For Ag3Sn (Pmmn), the biaxial strain in the (001) plane is sought at which the maximum zone-centre phonon frequency without LO shift equals 133.6 cm⁻¹ to within 1.0 cm⁻¹. The calculations employ MACE-MPA-0 and were run in MACE 0.3.16. It should be noted that results can be obtained only at -2, -1, 0, +1 and +2 %.

The initial run was made at +1 % and produced 126.1 cm⁻¹. This value is too low, and a single run does not show in which direction to proceed. A second run was therefore made at −1 %, giving 136.8 cm⁻¹. A linear estimate from the last two results places the target at about −0.4 %. The run was made at 0 %, the closest setting available, and yielded 131.3 cm⁻¹. The available settings do not permit a result within the tolerance. The results for −1 % and 0 %, which are adjacent, bracket the target of 133.6 cm⁻¹ without either falling inside the tolerance. The setting 0 % comes nearest, with 131.3 cm⁻¹, and linear interpolation gives an estimate of about −0.4 % for the target.